Search over biaxial strain in the (11-20) plane for a target density of ZrN (NiAs type)

Goal: a density of 7.407 g/cm³ (tolerance 0.008 g/cm³) for ZrN (NiAs type), by adjusting the biaxial strain in the (11-20) plane. Method: PBEsol in VASP 6.6.1. The available settings are limited to -1.5, -1, -0.5 and 0 %, and I have no runs at any other value.

At −0.5 %, the first result was 7.457 g/cm³.

The last value was too high. Because stretching a crystal usually lowers its density, I chose 0 % for the next run, and it gave 7.404 g/cm³.

The result lies within the tolerance of the target, so no further runs are needed.

By interpolation between the runs, the value would equal 7.407 g/cm³ at about −0.028 %.